**Finding the biaxial strain in the (0001) plane that gives Zn2SeS (P3m1) a chosen volume per atom**

Which biaxial strain in the (0001) plane gives Zn2SeS (P3m1) a volume per atom of 21.5 Å³, within 0.1 Å³? Calculations with PBE, carried out in GPAW, settle this. The accessible settings are limited to -1, 0, +1 and +2 %.

At +1 %, the first calculation gives 22.1 Å³. Because stretching a crystal usually gives it more volume, the search can respond to a value that is too high in a definite way. It continues with -1 %. That run gives 21.5 Å³. This result is within the tolerance. No further run is needed.